Which biaxial strain in the (010) plane brings the mean nearest-neighbour distance of Cu2SiSe3 (Cc) to 2.316 Å? We accept anything within 0.001 Å. To find out, we run r2SCAN in VASP 6.6.1. Nothing between the listed points is computed. The available settings are -2.4, -1.6, -0.8 and 0 %.

The search begins at 0 %, which gives 2.321 Å.

The value came out too high. What we know is that stretching a crystal usually moves its atoms apart. So -1.6 % is the sensible next step. It gives 2.311 Å.

A linear estimate from the last two points puts the target near -0.80 %. We run at -0.8 %, the closest available setting. That gives 2.317 Å.

That result falls inside the tolerance. The search ends here, with three runs in total.